Among 13 crystals that contain titanium, one with a volume per atom of 11.234 Å³ is sought. The tolerance is 0.200 Å³. Candidates are calculated one after the other with MACE-MPA-0 in MACE. Known values of the mean atomic mass for the candidates are these.

| candidate | structure | mean atomic mass (u) |
|---|---|---|
| TiWSi4 | F222 | 57.34 |
| TiVAs | P4/nmm | 57.91 |
| TiGaO3 | cubic perovskite | 33.12 |
| SrZrTiPbO6 | I-4 | 52.99 |
| ZrTiO4 | P2_1/m | 33.85 |
| TiWMoSi3 | Amm2 | 68.65 |
| HfTiSiGeO8 | Pm | 37.92 |
| Ti2CoNiSi2 | Pmn2_1 | 44.92 |
| Ti5Te4 | I4/m | 83.30 |
| LaTi2NbO7 | Cmcm | 39.96 |
| BaSrTi2O6 | Pmm2 | 41.67 |
| Ba3TiSn2O9 | P4/mmm | 56.08 |
| TiTaW2 | P4mm | 149.12 |

The candidates are crystals that contain titanium. For such crystals that contain titanium, earlier results link a higher mean atomic mass with a larger volume per atom in most cases. The choice relies on this link. The first candidate is BaSrTi2O6. Its volume per atom comes out at 12.854 Å³. Too high. The next pick is ZrTiO4, whose mean atomic mass is lower, at 33.85 u. The result is 11.365 Å³. That is the crystal looked for. No further candidates are needed.